Locating a prescribed change in volume per atom within bismuth-doped crystals

Which of 14 bismuth-doped crystals has a change in volume per atom of 0.98 %, within 0.20 %? The change in volume per atom is calculated for one candidate at a time with PBEsol in VASP. Earlier calculations give the distance to the site's neighbours of every candidate. These values are collected in the following table.

<table>
<tr><th>candidate</th><th>crystal structure</th><th>defect</th><th>mean distance to neighbours (Å)</th></tr>
<tr><td>Pb2TeS</td><td>P4/mmm</td><td>Bi-doped, cell of 32 atoms</td><td>3.0986</td></tr>
<tr><td>Zn4SeS3</td><td>Pmm2</td><td>Bi-doped, cell of 32 atoms</td><td>2.6068</td></tr>
<tr><td>Na3Sb</td><td>Cmcm</td><td>Bi-doped, −1.2% biaxial strain in the (11-20) plane, cell of 32 atoms</td><td>3.2929</td></tr>
<tr><td>Zn</td><td>fcc</td><td>Bi-doped, cell of 27 atoms</td><td>2.8826</td></tr>
<tr><td>MgZn2Cd3Te6</td><td>P3m1</td><td>Bi-doped, cell of 36 atoms</td><td>2.8107</td></tr>
<tr><td>MgMnTeSe</td><td>Cm</td><td>Bi-doped, cell of 32 atoms</td><td>2.9598</td></tr>
<tr><td>CdPbSe2</td><td>R-3m</td><td>Bi-doped, cell of 28 atoms</td><td>2.9645</td></tr>
<tr><td>Hf2Nb2CN3</td><td>Pm</td><td>Bi-doped, cell of 32 atoms</td><td>2.3741</td></tr>
<tr><td>MnCuSb</td><td>half-Heusler</td><td>Bi-doped, cell of 24 atoms</td><td>2.6484</td></tr>
<tr><td>Si2Sn</td><td>Pm</td><td>Bi-doped, cell of 24 atoms</td><td>2.7514</td></tr>
<tr><td>Si3Ge2C</td><td>P3m1</td><td>Bi-doped, cell of 24 atoms</td><td>2.5758</td></tr>
<tr><td>ZrTiO4</td><td>I-4m2</td><td>Bi-doped, cell of 30 atoms</td><td>2.1961</td></tr>
<tr><td>MgZnCdO3</td><td>P3m1</td><td>Bi-doped, −1% biaxial strain in the (0001) plane, cell of 24 atoms</td><td>2.2907</td></tr>
<tr><td>Si7Ge3Sn2</td><td>P3m1</td><td>Bi-doped, cell of 36 atoms</td><td>2.6519</td></tr>
</table>

Among bismuth-doped crystals, a larger distance to the site's neighbours has in earlier results mostly gone together with a smaller change in volume per atom. The search draws on this tendency.

For Bi-doped ZrTiO4, the first candidate, the calculation yields 4.50 %. The result exceeds the target. We therefore turn to Bi-doped MgZn2Cd3Te6, whose distance to the site's neighbours of 2.8107 Å is larger. Its value is 0.28 %. The straight line through the previous two results points to a distance to the site's neighbours of about 2.7088 Å. The nearest candidate left is Bi-doped Si2Sn, whose distance to the site's neighbours is 2.7514 Å. The result is 0.87 %. The tolerance is satisfied. The search ends with this crystal.